**Search over pressure for a target Fermi velocity of PdPtTe2 (P-3m1)**

The aim was to find the pressure at which the Fermi velocity of PdPtTe2 (P-3m1) reached 5.893 ×10⁵ m/s, within 0.005 ×10⁵ m/s. This was determined by calculations with r2SCAN in VASP. Structural relaxation had been carried out separately, with PBEsol, prior to these calculations. Only the settings 0, 1, 2, 3 and 4 GPa were accessible to the calculations.

The first run, at 0 GPa, gave 5.795 ×10⁵ m/s.

Because the opening run sat at an extreme of the range and its result fell short of the target, the search continued from the one side left open. Setting 2 GPa was tried next and yielded 5.849 ×10⁵ m/s.

The last two results, joined by a straight line, pointed to roughly 3.6 GPa. Since 4 GPa was the nearest available setting, the run was made there, giving 5.896 ×10⁵ m/s.

This met the target of 5.893 ×10⁵ m/s within the tolerance, and no further runs were made.